Matching a prescribed formation energy within a set of crystals of four elements

The aim is a formation energy of -3.302 eV/atom (within 0.100 eV/atom) among 14 crystals of four elements. r2SCAN+rVV10 calculations in the unnamed plane-wave code treat one candidate at a time.

Below, the candidates are listed with their known mean atomic mass.

```
candidate    structure  mean atomic mass (u)
VW3Te4Se4         P3m1                   119
Ti2CoNi2Si4       P3m1                    43
Sr2ZrSnO6         P4mm                    48
Sr3Fe2CoO6      P4/mmm                    44
Ba2TaFeO6        Fm-3m                    61
Cu2GeSe2S       Cmc2_1                    65
Sc4InBAs6         P3m1                    63
Mg4ZrHfO8         C2/m                    35
HfNb2GeO8         Pmm2                    47
Pb4TeSeS2           Pm                   137
HfTi2GeSe8        Pmm2                    82
W3MoTe4Se4          Pm                   123
ZrNb2CN2          Imm2                    53
SrNiS2O           Cmcm                    45
```

Guided by earlier results for crystals of four elements, in which a higher mean atomic mass mostly accompanies a higher formation energy, the search picks candidates accordingly. We begin with Sc4InBAs6, obtaining -0.609 eV/atom. A lower mean atomic mass is needed, and Mg4ZrHfO8 (35 u) is calculated next, returning -3.284 eV/atom. Matching the target of -3.302 eV/atom, this crystal is the one sought, found after two runs.